This search runs through 11 crystals of four elements, one rev-vdW-DF2 calculation in VASP at a time, until a volume per atom of 19.171 Å³, within 0.600 Å³, turns up.

We already know the mean atomic mass for all candidates. Here are the values.

| candidate | mean atomic mass (u) |
|---|---|
| CdGe2SnTe5 (P3m1) | 112.7 |
| CoNiN2Cl2 (Amm2) | 36.1 |
| ZnFePBr (R3m) | 58.0 |
| Ge3Sb2Te4Se2 (R3m) | 102.7 |
| AlSb2PTe5 (P-3m1) | 104.4 |
| W2MoSe2S4 (Cm) | 83.3 |
| VSi2SnC2 (P3m1) | 41.6 |
| NbSi4Ge4C (R3m) | 50.8 |
| CrBiS2Br2 (Pmm2) | 80.8 |
| CdSnSeS (Pm) | 85.5 |
| Zr4HfPtS12 (C2/m) | 62.4 |

In earlier results for crystals of four elements, candidates whose mean atomic mass is higher mostly have a volume per atom that is larger. This guides which one the search tries.

We begin with Zr4HfPtS12, which gives 21.880 Å³. To bring the value down, we try NbSi4Ge4C, with a mean atomic mass of 50.8 u, which is lower. It returns 19.523 Å³. This crystal fits the target, and the search finishes after two runs.